Calculations with PBE+U in VASP are used to identify, among 12 crystals of space group Ama2, a crystal with a formation energy of −2.67 eV/atom, within 0.04 eV/atom. Candidates are taken one at a time. The table below lists each candidate together with its mean atomic mass, which is already known.

```
candidate    mean atomic mass (u)
Mn2Ag2Si2O7                  38.0
InNi2Sb3O8                   51.8
CaFe2Sb3O8                   46.1
Li2Ni2Ge2O7                  29.9
Cr2PbO4                      53.6
V3CrO4F4                     28.7
K2Co2Ge2O7                   34.9
CaVGe2O7                     31.7
VAuO2                        70.0
V3NiO4F4                     29.3
Mn2PbSb3O8                   57.9
V3FeO4F4                     29.1
```

The choice was guided by a trend found in earlier results for crystals of space group Ama2: where the mean atomic mass is higher, the formation energy is mostly higher as well.

The search begins with V3NiO4F4, which gives −2.60 eV/atom.

The value exceeds the target. The next candidate therefore has a lower mean atomic mass: V3CrO4F4, at 28.7 u, which gives −2.80 eV/atom.

This result is too low, so a crystal with a higher mean atomic mass is taken next: V3FeO4F4, with 29.1 u. It gives −2.65 eV/atom.

Its value lies within the tolerance, and it is thus the crystal sought.